Strain along [001] under uniaxial stress as a means of adjusting the volume per atom of Pb2SeS (P4/mmm)

Calculations with PBEsol in Quantum ESPRESSO were used to find the strain along [001] under uniaxial stress at which Pb2SeS (P4/mmm) has a volume per atom of 27.739 Å³, within 0.030 Å³. Runs can be performed at 0, +1, +2 and +3 %, and at no other setting.

We started at 0 % and obtained 27.071 Å³. So far the result is too low. It is known that stretching a crystal usually gives it more volume. The search therefore moves to +1 %. There the value is 27.292 Å³. From the last two runs, a linear estimate puts the target at about +3.0 %. The run at the nearest setting, +3 %, yielded 27.733 Å³. This lies within the tolerance of the target value. No further runs are needed.